# Selecting among crystals of three elements by transverse speed of sound

Calculations with PET-MAD-S 1.6 in UPET determine the transverse speed of sound of 11 crystals of three elements, one at a time, until one comes to 4.305 km/s, within 0.090 km/s.

The table lists the known mean atomic mass of every candidate.

| candidate | structure | mean atomic mass (u) |
|---|---|---|
| Hf2SiSn | P2_1/m | 125.9 |
| VWGe4 | C2/m | 87.6 |
| Al2GaP3 | I-4m2 | 36.1 |
| V2Pb2O7 | Fd-3m | 57.1 |
| GaB4N5 | R3m | 18.3 |
| InH2F | P4/mmm | 34.0 |
| W10Si5Ge | Fmm2 | 128.2 |
| Ga2BP3 | Cmc2_1 | 40.5 |
| NbV2C3 | Immm | 38.5 |
| Ca4AlBi | P4mm | 66.0 |
| HfVN2 | P-6m2 | 64.4 |

For crystals of three elements, earlier results link the mean atomic mass to the transverse speed of sound: where the mean atomic mass is higher, the transverse speed of sound is mostly lower. The choice of candidates follows this.

For NbV2C3, the first candidate, the transverse speed of sound comes out as 4.717 km/s. With the value too high, the next candidate is V2Pb2O7, with a higher mean atomic mass (57.1 u). It yields 2.747 km/s. Linear estimation places the target at a mean atomic mass near 42.4 u. Among the candidates left, Ga2BP3 lies nearest, at 40.5 u, and its result is 4.272 km/s. After three runs, Ga2BP3 gives 4.272 km/s, which meets the target of 4.305 km/s.